The question is at which strain along [0001] under uniaxial stress the volume per atom of In2SbAs (P3m1) reaches 32.86 Å³, within 0.06 Å³. I answer it with PET-OMat-S calculations in UPET. My runs are limited to -3, -1.5, 0, +1.5 and +3 %.

The first run, at +1.5 %, gives 33.42 Å³.

The value so far is too high. Since stretching a crystal usually gives it more volume, I moved to -1.5 %, which gave 32.84 Å³. The result is within tolerance of the target, so no further runs are needed. Total: two runs.